**Finding the biaxial strain in the (10-10) plane that gives ScAl2InN4 (P3m1) the wanted minimum direct gap**

The goal is a minimum direct gap of 1.37 eV for ScAl2InN4 (P3m1), within 0.01 eV. We vary the biaxial strain in the (10-10) plane and calculate each setting with PBE in ABINIT. The workflow accepts only -1, 0, +1 and +2 % as settings, so the answer has to come from this list.

At 0 %, the first calculation yields 1.59 eV. Since the value is too high and one point gives no direction, we add a run at -1 %, which yields 1.60 eV. We move away from the target, so the next run goes the other way, to +1 %, and yields 1.47 eV. Fitting a straight line to the last two runs puts the target near +2.5 %. We take +2 %, the closest setting, which yields 1.36 eV. This meets the target of 1.37 eV within the tolerance, which ends the search after four runs.